Among 15 crystals that contain strontium, one with an elastic constant C44 of 114 GPa (tolerance 4 GPa) is sought. The elastic constant C44 is calculated candidate by candidate using MACE-MPA-0 in MACE 0.3.16. Each candidate's formation energy is already known from earlier work and is given in the table below.

| candidate | structure | formation energy (eV/atom) |
|---|---|---|
| KSrTaNbO6 | F-43m | -2.88 |
| Sr2ZrRuO6 | P4/mmm | -2.62 |
| Sr2TiRuS6 | I4/m | -1.17 |
| SrNb2SnO6 | P4/mmm | -2.46 |
| SrSc2SnO6 | R3 | -2.97 |
| SrZr2PbO6 | Fm-3m | -2.95 |
| K5Sr2Bi3 | I4/mmm | -0.53 |
| SrInSn | P6_3/mmc | -0.52 |
| BaSrIrO4 | I4mm | -2.03 |
| SrAl2SnO6 | R3 | -2.65 |
| SrTi2SnO6 | Fm-3m | -2.83 |
| Sr4Sb2O | I4/mmm | -1.62 |
| SrGe2PbO6 | P4/mmm | -1.89 |
| SrHfAl2O6 | P4/mmm | -3.05 |
| Sr3Zr2SnO9 | P4/mmm | -3.01 |

For crystals that contain strontium, previous results suggest that the elastic constant C44 is mostly lower when the formation energy is higher, and the candidates are chosen with this in mind. SrSc2SnO6 is tried first and gives 57 GPa. Since this lies below the target, the next candidate is SrHfAl2O6, with a lower formation energy of -3.05 eV/atom. It gives 111 GPa. The target is met by SrHfAl2O6, at 111 GPa, after two runs.